At which biaxial strain in the (11-20) plane does the volume per atom of Ge3Sn (R3m) reach 25.8 Å³, within 0.1 Å³? Calculations with PET-MAD-S 1.6 in UPET answer this. Only the settings -1, 0, +1 and +2 % are available for calculation.

A first calculation at 0 % yields 26.1 Å³.

The current value is too high. It is known that stretching a crystal usually gives it more volume, so the search shifts to -1 % and finds 25.8 Å³.

That is within the tolerance, so the search stops here.